The question is which of 11 crystals of space group Pmm2 that contain sulfur has a mean nearest-neighbour distance of 2.666 Å, within 0.020 Å. The mean nearest-neighbour distance is calculated for one candidate at a time with r2SCAN in VASP.

Each candidate's mean atomic mass, known beforehand, appears in the table below.

| candidate | mean atomic mass (u) |
|---|---|
| Zn4Te2SeS | 78.47 |
| CdHgSeS | 106.01 |
| BeCdSeS | 58.11 |
| Mg2Hg2Te3S | 108.08 |
| MgCdHg2S4 | 83.27 |
| K2In2TeSO2 | 62.44 |
| K2Al2TeSO2 | 40.48 |
| K2Sc2TeSO2 | 44.97 |
| Zn2Cd2Te2SeS | 90.23 |
| K2Ga2TeSO2 | 51.16 |
| Cd8Te6SeS | 110.99 |

Among crystals of space group Pmm2 that contain sulfur, a higher mean atomic mass has mostly gone with a larger mean nearest-neighbour distance in earlier results. The choice of candidates follows this trend.

For Zn2Cd2Te2SeS, the first candidate, the mean nearest-neighbour distance comes out as 2.531 Å.

The value lies below the target, so the search turns to a higher mean atomic mass and takes Cd8Te6SeS, at 110.99 u. This gives 2.720 Å.

Linear estimation from the last two results suggests a mean atomic mass of about 105.06 u. With 106.01 u, CdHgSeS is the nearest candidate left. It yields 2.588 Å.

A straight line through the last two results puts the target at a mean atomic mass of about 108.95 u. Of those left, Mg2Hg2Te3S comes nearest (108.08 u), and it gives 2.655 Å.

Thus the crystal being looked for is found after four runs.